Which of the crystals of space group I-4 has the wanted band gap

Using PBEsol in VASP, we calculate the band gap of 13 crystals of space group I-4 one by one until we find a band gap of 1.39 eV within 0.10 eV.

Earlier calculations give the volume per atom of each candidate, as listed in the table below.

| candidate | volume per atom (Å³) |
|---|---|
| BeTeO4 | 14.94 |
| ZrHf5N8 | 15.16 |
| CdCu2SnS4 | 20.75 |
| Zn2SiSnSb4 | 29.07 |
| Al5As4P | 22.40 |
| LiGeBSe4 | 22.12 |
| CaMgInAgSe4 | 28.63 |
| InCuSn2P4 | 23.07 |
| Al2HgS4 | 22.13 |
| Sc2CdSe4 | 28.63 |
| Li2ZnSiS4 | 19.06 |
| AlInCdSe4 | 26.49 |
| Au2SnPbTe4 | 35.06 |

What we know from crystals of space group I-4 is that a larger volume per atom tends to come with a smaller band gap. The choice of candidates follows from this.

Starting with Li2ZnSiS4, we find a band gap of 3.25 eV. The value exceeds the target, so Zn2SiSnSb4, with a larger volume per atom of 29.07 Å³, comes next and gives 0.19 eV. A linear estimate from the last two points suggests a volume per atom near 25.14 Å³. The closest remaining candidate is AlInCdSe4, at 26.49 Å³, which gives 1.40 eV. After three runs, AlInCdSe4 gives 1.40 eV and meets the target, so we stop.